Question: at which strain along [0001] under uniaxial stress does the band gap of ZnCdSiGeO6 (R3) come to 2.198 eV, within 0.008 eV? I answer it with PBEsol calculations in CP2K. Structural relaxation was done separately, with r2SCAN. Runs are possible at 0, +1, +2 and +3 % only.

The first run, at 0 %, gives 2.364 eV.
Since the first run sat at an extreme setting and gave too high a value, only one direction is left to search. The next run used +2 %. It gave 2.250 eV.
From a straight line through the last two runs: about +2.9 %. Next run at +3 %, the closest I can use. Result: 2.200 eV.
That is within the tolerance, so I stop here.